The task is to find, among 13 films that contain magnesium, a crystal with a surface energy of 0.41 J/m², to within 0.05 J/m². Each candidate is calculated separately with PBE in VASP.

Earlier calculations give the mean nearest-neighbour distance for every candidate. These values are collected in the following table.

| candidate | crystal structure | film | mean nearest-neighbour distance (Å) |
|---|---|---|---|
| Mg2ZnHgTe4(11-20) | R3m | 6.9 Å | 2.731 |
| MgNiBi(110) | half-Heusler | 6.7 Å | 2.649 |
| MgZn4Te5(11-20) | R3m | 6.6 Å | 2.645 |
| MgS(10-10) | P6_3mc | 3.5 Å | 2.290 |
| MgZrO3(11-20) | R3c | 10.7 Å | 2.017 |
| Na2MgPb(10-10) | P6_3/mmc | 8.9 Å | 3.063 |
| MgCd3(0001) | P6_3/mmc | 12.6 Å | 3.149 |
| MgIn(101) | P4/mmm | 13.1 Å | 3.173 |
| Mg5Ge(10-10) | R32 | 4.7 Å | 2.927 |
| MgSiO3(001) | C2/c | 7.4 Å | 1.696 |
| MgZn5O6(10-10) | P31m | 9.9 Å | 1.949 |
| MgZn3Te2S2(11-20) | P3m1 | 10.4 Å | 2.450 |
| Mg2SeS(11-20) | R3m | 4.1 Å | 2.409 |

Among films that contain magnesium, a larger mean nearest-neighbour distance has mostly gone with a lower surface energy in earlier results. The search uses this to choose candidates. The first candidate is MgSiO3(001). Its surface energy comes out as 1.38 J/m². The value is too high. Mg2ZnHgTe4(11-20), with a larger mean nearest-neighbour distance of 2.731 Å, comes next and gives 0.24 J/m². A straight line through the last two results puts the target at a mean nearest-neighbour distance of about 2.577 Å. Of those left, MgZn4Te5(11-20) comes nearest (2.645 Å), and it gives 0.26 J/m². The result falls short of the target. We pick a crystal with a smaller mean nearest-neighbour distance, MgZn3Te2S2(11-20) at 2.450 Å, and obtain 0.23 J/m². The result for MgZn3Te2S2(11-20) moved away from the target, against the rule of thumb. The mean nearest-neighbour distance is therefore not all that counts, and the search goes on. We need a higher value and therefore a smaller mean nearest-neighbour distance. The next candidate, Mg2SeS(11-20) (2.409 Å), yields 0.41 J/m². The result matches the target of 0.41 J/m², so this is the crystal sought. The search ends after five runs.